Strain along [111] under uniaxial stress as a means of setting the volume per atom of HgTe (zinc blende)

At which strain along [111] under uniaxial stress does the volume per atom of HgTe (zinc blende) attain 34.895 Å³, within a tolerance of 0.020 Å³? This question is addressed by r2SCAN+rVV10 calculations in the unnamed code. The set of settings at which runs were possible comprises -1, 0, +1 and +2 % and no others.

We begin at 0 %, which gives 34.750 Å³.

The value obtained so far is too low. Since stretching a crystal usually gives it more volume, the next run used +2 %, which gave 35.021 Å³.

A linear estimate based on the last two runs places the target near +1.1 %. The closest available setting is +1 %, which yields 34.884 Å³.

The result agrees with the target of 34.895 Å³ within the tolerance, which concludes the search.

The following table summarises all runs in the order in which they were performed.

```
strain (%)  volume per atom (Å³)
0                         34.750
2                         35.021
1                         34.884
```